The share of Ba replaced by Sr at which Ba2ScNbO6 (P4/mmm) reaches a target mean nearest-neighbour distance

At which share of Ba replaced by Sr does the mean nearest-neighbour distance of Ba2ScNbO6 (P4/mmm) come to 2.150 Å, within 0.002 Å? Calculations with PBE in VASP are used to answer this. Calculations are available only at the following settings: 0, 25, 50, 75 and 100 %.

At 75 %, the first run yields 2.157 Å.

This is too high, and one run does not show which way to move, so a second run is made at 25 %. It gives 2.178 Å.

Drawing a straight line through the last two results gives about 92 % for the target. The run is made at 100 %, the nearest available setting, and yields 2.149 Å.

As this falls within the tolerance, the search is complete.